The question here is which of 11 crystals that contain lithium reaches a maximum zone-centre phonon frequency without LO shift of 836.9 cm⁻¹, within 20.0 cm⁻¹. Candidates are calculated one after the other with MACE-MPA-0, using MACE 0.3.16.

Listed below is the bulk modulus for each candidate, known from calculations carried out earlier.

| candidate | bulk modulus (GPa) |
|---|---|
| LiAg2 (cubic Laves) | 46.5 |
| LiCdPtSn (F-43m) | 82.7 |
| LiTa2AgS6 (Cmmm) | 78.8 |
| Li5ZrAs2N (P4/mmm) | 64.3 |
| KLiTa2O6 (Pmm2) | 139.0 |
| Li2NbBiO6 (R-3) | 118.7 |
| Li2VBiO6 (P4/m) | 117.7 |
| LiAu2Pt (P2/m) | 114.4 |
| Li2S (antifluorite) | 38.3 |
| LiAg3I4 (C2/m) | 27.1 |
| LiAg3Cl4 (C2/m) | 34.2 |

The choice of candidates is guided by earlier results for crystals that contain lithium. In these, a higher bulk modulus has mostly come with a higher maximum zone-centre phonon frequency without LO shift. The search begins with Li2S, which gives 349.5 cm⁻¹. That is below the target. The next candidate therefore has a higher bulk modulus: Li2VBiO6, at 117.7 GPa, which gives 795.3 cm⁻¹. Drawing a straight line through the last two points gives a bulk modulus of roughly 125.1 GPa for the target, and the nearest remaining candidate, Li2NbBiO6 (118.7 GPa), yields 710.5 cm⁻¹. Against the rule of thumb, the result moved away from the target with Li2NbBiO6. The bulk modulus does not account for everything, so the search goes on. To bring the result up, the search picks a crystal with a higher bulk modulus: KLiTa2O6 (139.0 GPa). It gives 836.5 cm⁻¹. This crystal fits the search, and no further candidates are needed.